# Finding a target Young's modulus in crystals of space group Cm

The task is to find, among 12 crystals of space group Cm, a crystal with a Young's modulus of 88.8 GPa, give or take 1.0 GPa. We compute the candidates one by one with Stillinger-Weber in LAMMPS 22 Jul 2025.

Earlier calculations provide the following values of volume per atom for the candidates.

| candidate | volume per atom (Å³) |
|---|---|
| ZnCd2HgS4 | 23.582 |
| Zn2CdSe2S | 23.360 |
| Cd3TeSeS | 28.607 |
| ZnCd2HgTe4 | 32.418 |
| Hg4TeSeS2 | 27.763 |
| Cd3Hg3Te3SeS2 | 29.708 |
| Cd4TeS3 | 26.929 |
| Zn4CdTe2Se2S | 25.376 |
| Zn3Te2S | 25.452 |
| ZnCd2HgSe4 | 26.489 |
| Zn6TeS5 | 21.423 |
| Zn3CdTeSeS2 | 23.943 |

Earlier results for crystals of space group Cm show that a larger volume per atom mostly goes with a lower Young's modulus. This guides the choice.

We calculate Zn3Te2S first and get 85.5 GPa. This is too low, so we pick a crystal with a smaller volume per atom: Zn3CdTeSeS2, at 23.943 Å³. It gives 88.5 GPa. This is the crystal we wanted. We stop here.